To find which of 12 crystals of three elements reaches a mean nearest-neighbour distance of 2.00 Å, to within 0.03 Å, the candidates go through MACE-MPA-0 calculations in MACE one at a time.

We already have the mean atomic mass of each crystal, as listed here.

\begin{tabular}{lrr}
\hline
candidate & structure & mean atomic mass (u) \\
\hline
TaSi5C6 & Pm & 33 \\
Cu3AuSn4 & C2/m & 108 \\
MgBi2O6 & Pmn2\_1 & 60 \\
YGa4N5 & C2/m & 44 \\
CdPbH4 & P4/mmm & 54 \\
ZrSi3O8 & Cmmm & 25 \\
Zn3SnO4 & P4/mmm & 47 \\
CoNiCu2 & Pmmm & 61 \\
HfVN2 & Pmmn & 64 \\
CuAg6Pt7 & Amm2 & 148 \\
NaSrGa6 & P4/mmm & 66 \\
Hf3NbO8 & Cmmm & 63 \\
\hline
\end{tabular}

A pattern from earlier results for crystals of three elements helps here: those whose mean atomic mass is higher mostly have a mean nearest-neighbour distance that is larger.

1. The search starts with Cu3AuSn4, whose mean nearest-neighbour distance turns out to be 2.64 Å.
2. That is too high, so the next candidate should have a lower mean atomic mass: Zn3SnO4, at 47 u. It gives 2.12 Å.
3. If the last two results are joined by a straight line, the target falls at a mean atomic mass of roughly 33 u. Of the remaining crystals, TaSi5C6 (33 u) is nearest, and it yields 1.92 Å.
4. A linear estimate from the last two results points to a mean atomic mass near 39 u. The closest remaining candidate is YGa4N5, with 44 u, and its result is 2.09 Å.

The search ends without a match. Going by the results so far and the rule that steered the search, the crystal sought should have a mean atomic mass between 33 u and 44 u, yet none of the untried candidates falls in that range. The closest result came from TaSi5C6, at 1.92 Å.